Goal: the strain along [010] under uniaxial stress that brings the mean nearest-neighbour distance of HfO2 (Pca2_1) to 2.049 Å, within 0.001 Å. Each run is a calculation with PBEsol in VASP. The calculations can be set up at -3, -2, -1 and 0 %, and at no other settings.

First run: at 0 %, the value is 2.054 Å. So far the result is too high. It is known that stretching a crystal usually moves its atoms apart. That points to −2 % as the next setting, and it gives 2.043 Å.

Linearly, the last two runs point to about −0.9 %. The run at −1 %, as close as the settings allow, gives 2.048 Å. With this result inside the tolerance, the search is complete after three runs.